# The mean nearest-neighbour distance of InP (zinc blende) as a function of thickness of a film with (110) faces: locating a target value

Aim of this experiment: find the thickness of a film with (110) faces that brings the mean nearest-neighbour distance of InP (zinc blende) to 2.4959 Å (tolerance 0.0009 Å). Method: Vashishta, as implemented in LAMMPS. Keep in mind that calculations are possible at 6.2, 8.3, 10.4 and 12.5 Å and at no other settings.

The first run, at 10.4 Å, gives 2.5057 Å. The value is above the target. A single run does not show the direction, so we try 6.2 Å next and obtain 2.4920 Å. The runs at 6.2 Å and 10.4 Å lie on either side of the target. A run at 8.3 Å, between them, gives 2.4960 Å. This lies within the tolerance around the target of 2.4959 Å, so the search ends after three runs.